Suppose we need the mean nearest-neighbour distance of Si3Ge2SnC2 (Cm) to be 2.047 Å, within 0.001 Å. Calculations with PBEsol in GPAW tell us which pressure achieves this. Calculations are available only at the following settings: 0, 1.5, 3 and 6 GPa.

The search opens with a run at 3 GPa, which gives 2.061 Å. With the result too high, we can rely on a simple physical fact: pressure usually brings the atoms closer together. The setting that this suggests next is 6 GPa, and it gives 2.047 Å. With that, the target is met within the tolerance, and the search ends.